## Search over biaxial strain in the (0001) plane for a target maximum atomic spin moment in Fe5Si3 (P6_3/mcm)

Calculations with PBEsol in Quantum ESPRESSO were used to determine at which biaxial strain in the (0001) plane the maximum atomic spin moment of Fe5Si3 (P6_3/mcm) comes to 1.536 μB, within 0.010 μB. Runs are available at -3.6, -2.4, -1.2 and 0 % and at no other settings, which means the setting in question can only be one of these.

Starting at 0 %, the calculation gives 1.734 μB. With the first run placed at an extreme setting and its result too high, the remaining choices all lay on one side of it. The search therefore continued with -1.2 %, and the result there was 1.673 μB.

From a straight line through the last two runs, the target should be reached at about -3.9 %. The next run is therefore made at -3.6 %, the nearest setting available, and gives 1.536 μB. This lies within the tolerance, so the search ends here after three runs.